The question was at which strain along [110] under uniaxial stress the density of Ge (diamond) comes to 5.224 g/cm³, within 0.005 g/cm³. We answered it with PBEsol calculations in VASP. No setting other than -1, 0, +1 and +2 % is accessible to the calculations.

The initial run at 0 % resulted in 5.286 g/cm³. So far the result is too high. It is known that stretching a crystal usually lowers its density. The search therefore moves to +1 %. There the value is 5.255 g/cm³.

A straight line through the last two runs reaches the target at about +2.0 %. The nearest available setting is +2 %, which gave 5.225 g/cm³. This meets the tolerance. In total, the search required three runs.